Finding a crystal with a chosen formation energy among crystals of space group I-4m2 that contain selenium

We have 10 crystals of space group I-4m2 that contain selenium. We want one with a formation energy of -0.44 eV/atom, give or take 0.02 eV/atom. Each candidate is calculated in turn, using PBEsol in VASP. Below is the known mean atomic mass of each candidate.

| candidate | mean atomic mass (u) |
|---|---|
| Bi2TeSe2 | 141 |
| GeSb2Te2Se2 | 104 |
| Cd5TeSe2S2 | 91 |
| Cd5Te4Se | 115 |
| Cd2HgSe3 | 110 |
| Hg3Te2Se | 156 |
| Zn2CdSe3 | 80 |
| CdPbSeS | 108 |
| Cd3Te2Se | 112 |
| In4Te2SeS | 103 |

Among crystals of space group I-4m2 that contain selenium, a higher mean atomic mass mostly goes with a higher formation energy. This guides our choice.

1. We begin with CdPbSeS. Its calculated formation energy is -0.48 eV/atom.
2. Since the value is too low, a crystal with a higher mean atomic mass is chosen next. This is Cd3Te2Se, with 112 u, and it gives -0.43 eV/atom.

We have found the crystal we were looking for. The search is over.